CoIr2 (CdI2 type): solving for the biaxial strain in the (0001) plane at a given density of states near the Fermi level

Find the biaxial strain in the (0001) plane for which the density of states near the Fermi level of CoIr2 (CdI2 type) is 1.18 states/eV per atom, to within 0.01 states/eV per atom. The density of states near the Fermi level comes from PBE calculations in VASP. The available settings are 0, +1, +2 and +3 %. There are no runs at any other setting.

We start at 0 %. That gives 1.13 states/eV per atom.

We started at one end of the settings and landed too low. So the search continues on the only side left, with +2 %, giving 1.18 states/eV per atom. This lies within the tolerance of the target, and the search is done.